# HfO2 (P4_2/nmc): finding the right biaxial strain in the (001) plane for a target density

Looking for the biaxial strain in the (001) plane that puts the density of HfO2 (P4_2/nmc) at 10.667 g/cm³ to within 0.020 g/cm³, using PBE calculations in CP2K. The available settings are limited to -1.5, -1, -0.5 and 0 %, and the answer must be sought among these.

At 0 % the first run comes out at 10.551 g/cm³. The value so far is too low. Since stretching a crystal usually lowers its density, the next run uses −0.5 %, which gives 10.637 g/cm³. Good direction, too small a step. Going further to −1.5 % gives 10.803 g/cm³. Target is somewhere between −1.5 % and −0.5 %. A run at −1 %, between the two, gives 10.721 g/cm³. Between −1 % and −0.5 %, which sit next to each other among the available settings, the result passes through 10.667 g/cm³, but neither run lands within the tolerance. We keep −0.5 % as the closest, at 10.637 g/cm³. Drawing a straight line between the two gives about −0.68 % for the target.